The task is to find which of 12 crystals that contain germanium has a formation energy of -0.6175 eV/atom, to within 0.0200 eV/atom. The formation energy is calculated for one candidate at a time with HSE06 in VASP.

Values of mean nearest-neighbour distance from earlier calculations are available for all candidates and are given here.

| candidate | mean nearest-neighbour distance (Å) |
|---|---|
| MgGeN2 (I-42d) | 1.92 |
| Be2GeSnP4 (I-4) | 2.23 |
| ZnCu2GeSe2S2 (C2) | 2.31 |
| Ge4Te3Se (Pm) | 2.71 |
| MgGeSb2 (I-42d) | 2.69 |
| Be2SiGeP4 (I-4) | 2.19 |
| BeCu2GeTe2Se2 (C2) | 2.37 |
| MgCu2GeSe4 (I-4) | 2.42 |
| ZnBeGeSnP4 (Ama2) | 2.29 |
| Ge2Bi2Se5 (Cm) | 2.64 |
| SiGeO4 (F-43m) | 1.62 |
| CdCu2GeSe4 (I-4) | 2.44 |

Earlier results for crystals that contain germanium show that those with a larger mean nearest-neighbour distance mostly have a higher formation energy. This guides the choice of candidates.

Starting with Ge4Te3Se, the formation energy comes out at -0.0767 eV/atom. Since the value is too high, the search moves to a smaller mean nearest-neighbour distance and takes MgCu2GeSe4 (2.42 Å), which yields -0.6253 eV/atom. This crystal meets the requirement, and no further candidates need checking.